For Ti4NiPt3Si8 (Pm), the strain along [001] under uniaxial stress is sought at which a uniaxial stress of -1.0 GPa is obtained, with a tolerance of 0.2 GPa. All runs were carried out with PET-OMat-S in UPET. Only the settings -2, -1, +1 and +2 % could be sampled in the runs.

The first calculation, at +2 %, gives 2.4 GPa. It is known that more stretching needs more tensile stress. With the value so far too high, +1 % was therefore calculated next, giving 1.3 GPa. The last two runs define a straight line that meets the target near -1.1 %. The closest setting that can be used is -1 %, which gives -1.1 GPa. This result meets the target within the tolerance. The search was accordingly concluded, three runs having been made in all.

The calculations discussed in this section are collected below, listed in the order in which they were made.

```
strain (%)  uniaxial stress (GPa)
2                             2.4
1                             1.3
-1                           -1.1
```